Candidates: 13 crystals that contain nitrogen. Wanted: a density of 6.6 g/cm³, allowing 0.2 g/cm³. Each is calculated in turn with rSCAN in VASP 6.6.1. Before starting, the mean atomic mass of each crystal is available, as follows.

| candidate | structure | mean atomic mass (u) |
|---|---|---|
| BNO4 | I-4 | 14.80 |
| Nb3MoN4 | P-6m2 | 53.84 |
| VN | NiAs type | 32.47 |
| InN | WC type | 64.41 |
| Ti3Nb2N5 | R-3m | 39.94 |
| Ga7As2P3N2 | Imm2 | 54.20 |
| InB3N4 | P-43m | 25.41 |
| ScGaN2 | R-3m | 35.67 |
| NbN | NiAs type | 53.46 |
| AlB3N4 | P-43m | 14.43 |
| AlN | wurtzite | 20.49 |
| HfWCN | P3m1 | 97.09 |
| AlWN2 | P3m1 | 59.71 |

Within crystals that contain nitrogen, earlier results suggest that a higher mean atomic mass mostly means a higher density. Candidates picked with that in mind.

Started with NbN. Its density comes out at 8.0 g/cm³. Since the last result is too high, tried ScGaN2 (a lower mean atomic mass, 35.67 u) and got 5.7 g/cm³. A straight line through the last two results puts the target at a mean atomic mass of about 42.63 u. Nearest of those left is Ti3Nb2N5, at 39.94 u, and it gives 6.7 g/cm³. This crystal meets the target of 6.6 g/cm³. Search ended after three runs.